This search targets a volume per atom of 13.10 Å³, within 0.06 Å³, for LiZn (R-3m), varying the pressure. All runs use AM05 in SIESTA. Runs can be performed at 0, 1.5, 3 and 6 GPa, and at no other setting.

Run 1 is made at 1.5 GPa and gives 13.42 Å³. It is known that pressure lowers the volume per atom. As the value was too high, the search moved to 6 GPa, and the result was 12.52 Å³. From a straight line through the two latest runs, the target lies at about 3.1 GPa. The nearest setting available is 3 GPa. It gives 13.09 Å³. This is within the tolerance, and the search was stopped after three runs.